# The share of Ge replaced by Si at which Ge (Cmcm) reaches a given mean nearest-neighbour distance

At what share of Ge replaced by Si does the mean nearest-neighbour distance of Ge (Cmcm) come to 2.448 Å, within 0.005 Å? This is answered by calculations with Tersoff, carried out in LAMMPS 22 Jul 2025. Calculations exist at 0, 25, 50, 87.5 and 100 %. Settings in between were not run.

At 50 %, the first calculation gives 2.400 Å.

The result lies below the target. To learn which way to go, a second run is made at 100 %, giving 2.352 Å.

Since the result moved away from the target, a run is made at 25 % instead. It gives 2.402 Å.

The direction was right, but the step was too short. The next run, at 0 %, gives 2.449 Å.

That meets the target: at 0 %, the result is 2.449 Å. The search took four runs.

By interpolation between the runs, the setting that gives exactly 2.448 Å is about 0.5 %.